Selecting among films with (110) faces by ionisation energy

This part of the data set looks for a crystal among 12 films with (110) faces whose ionisation energy is 5.91 eV, to within 0.10 eV. Candidates are calculated one after the other with HSE06@PBE in GPAW. The calculations start from crystal structures that had previously been relaxed with PBEsol. For each candidate, the band gap is already available from earlier calculations and is collected in the table that follows.

```
candidate       crystal structure                    film  band gap (eV)
MgZnO2(110)                P4/mmm                   4.2 Å            2.9
Cs2InAgF6(110)              Fm-3m                   9.6 Å            4.2
Lu2Si2O7(110)                C2/m                  10.6 Å            5.9
TaGaO4(110)              I4_1/amd                   6.8 Å            4.8
GaAlAs2(110)               Pmn2_1                  10.8 Å            1.5
CsI(110)                rock salt                  13.5 Å            4.4
ZnCl2(110)                  I-42d                   9.7 Å            5.3
In2TeS(110)                Pmn2_1                   7.8 Å            1.3
MgS(110)                rock salt                   5.5 Å            1.8
SrF2(110)                fluorite                   6.1 Å            7.2
In5P3N2(110)                    –  10 Å, N at the surface            0.2
PbTe(110)               rock salt                   9.1 Å            1.3
```

In earlier results for films with (110) faces, a higher ionisation energy mostly appears together with a larger band gap, and the search used this relation to decide which candidates to calculate.

The first candidate is Lu2Si2O7(110), which gives 8.04 eV. That result is too high, so the next candidate is a crystal with a smaller band gap: MgZnO2(110), whose band gap is 2.9 eV. It gives 5.92 eV. That result matches the target of 5.91 eV, so this crystal is the one that was sought.